For MgSe (zinc blende), we look for the share of Mg replaced by Ca at which the mean nearest-neighbour distance comes to 2.581 Å, within 0.005 Å. Each run is a calculation with PBEsol in the unnamed plane-wave code. Calculations are available only at the following settings: 0, 16.7, 66.7, 83.3 and 100 %.

The search begins at 100 %, where the result is 2.815 Å.

Since the first run already sat at one end of the range of settings and its value was too high, the remaining candidates all lie on one side of it. Of these, 83.3 % comes next, and it gives 2.710 Å.

A straight line through the last two runs reaches the target at about 63 %. The nearest available setting is 66.7 %, which gives 2.655 Å.

The last step went the right way but not far enough, so the next run is at 0 %, further on. It gives 2.571 Å.

The target lies between the results at 0 % and 66.7 %, so the next run is at 16.7 %, between the two. It gives 2.583 Å.

With 2.583 Å at 16.7 %, the target of 2.581 Å is reached, after five runs in all.

If we interpolate between the runs, exactly 2.581 Å corresponds to about 13.9 %.

The runs described above are set out in the next table, in the same order in which they were carried out.

| share replaced (%) | mean nearest-neighbour distance (Å) |
|---|---|
| 100 | 2.815 |
| 83.3 | 2.710 |
| 66.7 | 2.655 |
| 0 | 2.571 |
| 16.7 | 2.583 |